Suppose we need a volume per atom of 27.69 Å³, within 0.60 Å³, and have 12 crystals that contain sodium to choose from. Using CHGNet 0.3.0 in the chgnet package, we calculate the volume per atom of one candidate after another.

Each candidate's mean atomic mass is already available:

```json
[
  {"candidate": "NaHO (Cmcm)", "mean atomic mass (u)": 13.3},
  {"candidate": "NaMnO2 (P-1)", "mean atomic mass (u)": 27.5},
  {"candidate": "KNaNiF4 (I4mm)", "mean atomic mass (u)": 28.1},
  {"candidate": "NaY2Zn8In (Pmm2)", "mean atomic mass (u)": 69.9},
  {"candidate": "Na2RuO3 (C2/m)", "mean atomic mass (u)": 32.5},
  {"candidate": "NaF (rock salt)", "mean atomic mass (u)": 21.0},
  {"candidate": "NaLuTi2O6 (Amm2)", "mean atomic mass (u)": 39.0},
  {"candidate": "Na2Se (antifluorite)", "mean atomic mass (u)": 41.7},
  {"candidate": "NaAsF6 (R-3)", "mean atomic mass (u)": 26.5},
  {"candidate": "NaSbTeS (Pmm2)", "mean atomic mass (u)": 76.1},
  {"candidate": "NaLiB2C2 (P-6m2)", "mean atomic mass (u)": 12.6},
  {"candidate": "KNaH2 (P4/mmm)", "mean atomic mass (u)": 16.0}
]
```

Among crystals that contain sodium, a higher mean atomic mass mostly goes with a larger volume per atom, according to earlier results. This helps us choose.

We start with NaLiB2C2. Its volume per atom comes out as 8.70 Å³. That is too low, so the next crystal should have a higher mean atomic mass: NaSbTeS, with 76.1 u. It gives 28.00 Å³. That matches 27.69 Å³ closely enough, and we have found our crystal.